Among 8 crystals of space group P2_1/c that contain fluorine, one with a band gap of 2.133 eV is wanted, to within 0.300 eV. The band gap is obtained for each candidate in turn with PBEsol, using VASP 6.6.1. The following table lists the volume per atom of the candidates, drawn from calculations carried out earlier.

<table>
<tr><th>candidate</th><th>volume per atom (Å³)</th></tr>
<tr><td>CoNiF4</td><td>11.1</td></tr>
<tr><td>ScOF</td><td>11.4</td></tr>
<tr><td>Na3ScF6</td><td>13.1</td></tr>
<tr><td>CuF2</td><td>11.2</td></tr>
<tr><td>RbCOF3</td><td>15.6</td></tr>
<tr><td>Na3InF6</td><td>13.6</td></tr>
<tr><td>VOF</td><td>10.0</td></tr>
<tr><td>Na2PdF4</td><td>13.8</td></tr>
</table>

The choice is guided by earlier results for crystals of space group P2_1/c that contain fluorine: within that group, those with a larger volume per atom mostly show a larger band gap. Beginning with CuF2, the result is 0.000 eV. That falls short, so the next candidate is Na3ScF6, with a larger volume per atom of 13.1 Å³. The calculation gives 6.934 eV. The last two results, taken on a straight line, point to a volume per atom of about 11.8 Å³. Of those still untried, ScOF (11.4 Å³) lies closest, and it gives 4.519 eV. The search was closed after three runs without a match. On the results so far and the rule guiding the search, the crystal sought should have a volume per atom between 11.2 Å³ and 11.4 Å³, yet none of the untried candidates falls within that interval. The closest value found was that of CuF2, at 0.000 eV.